The maximum zone-centre phonon frequency without LO shift across crystals that contain antimony and the search for a desired value

The question is which of 14 crystals that contain antimony has a maximum zone-centre phonon frequency without LO shift of 612.94 cm⁻¹, to within 20.00 cm⁻¹. The maximum zone-centre phonon frequency without LO shift is calculated for one candidate at a time with UPET at the PET-OMat-S level.

For each candidate the mean nearest-neighbour distance has been computed before, and the results are set out here.

<table>
<tr><th>candidate</th><th>structure</th><th>mean nearest-neighbour distance (Å)</th></tr>
<tr><td>Al2In6SbN7</td><td>Cm</td><td>2.113</td></tr>
<tr><td>InAg2BiSb2</td><td>R3m</td><td>2.968</td></tr>
<tr><td>Ga2SbAs2P</td><td>Imm2</td><td>2.488</td></tr>
<tr><td>VMnSbAs</td><td>P3m1</td><td>2.576</td></tr>
<tr><td>Ga4Sb2AsP</td><td>Cm</td><td>2.500</td></tr>
<tr><td>Al3Sb3As5P</td><td>P3m1</td><td>2.541</td></tr>
<tr><td>AuSbO2</td><td>R-3m</td><td>2.115</td></tr>
<tr><td>ScTaSbP</td><td>P-6m2</td><td>2.621</td></tr>
<tr><td>LiCdSb</td><td>P6_3mc</td><td>2.893</td></tr>
<tr><td>Cu3SbP</td><td>Pmm2</td><td>2.402</td></tr>
<tr><td>InGeSbS4</td><td>I-4m2</td><td>2.667</td></tr>
<tr><td>AlGa2BSb4</td><td>R3m</td><td>2.538</td></tr>
<tr><td>In4BiSbP2</td><td>Pmm2</td><td>2.697</td></tr>
<tr><td>CaSn2Sb2</td><td>P-3m1</td><td>3.145</td></tr>
</table>

Earlier results for crystals that contain antimony show that those with a larger mean nearest-neighbour distance mostly have a lower maximum zone-centre phonon frequency without LO shift, and this guides the choice of candidate. The first candidate is LiCdSb, whose maximum zone-centre phonon frequency without LO shift comes out at 218.73 cm⁻¹. As the result falls short of the target, the next candidate should have a smaller mean nearest-neighbour distance. AuSbO2, with 2.115 Å, yields 557.01 cm⁻¹. Being too low, the result points towards a smaller mean nearest-neighbour distance. The choice falls on Al2In6SbN7 (2.113 Å), which gives 695.18 cm⁻¹. The results so far, read alongside the rule that has steered the search, suggest that the desired crystal should have a mean nearest-neighbour distance between 2.113 Å and 2.115 Å. No untried candidate lies in this interval, so the search ends here after three runs, the closest result having been 557.01 cm⁻¹, for AuSbO2.